**Locating the pressure at which CaSn2PbO6 (Pmm2) attains a given mean nearest-neighbour distance**

To establish the pressure that gives CaSn2PbO6 (Pmm2) a mean nearest-neighbour distance of 2.1115 Å (tolerance 0.0020 Å), a series of PBEsol calculations was performed with GPAW. Runs are available at 0, 3, 6 and 12 GPa and at no other settings.

The first run was performed at 12 GPa and gave 2.0758 Å. It is known that pressure usually brings the atoms closer together. With the current value too low, the search moved to 3 GPa, where the result was 2.1017 Å. A straight line through the last two points reaches the target at about -0.4 GPa. The nearest available setting is 0 GPa, which gave 2.1117 Å. The result is within the tolerance, and no further runs were needed. In total the search took three runs.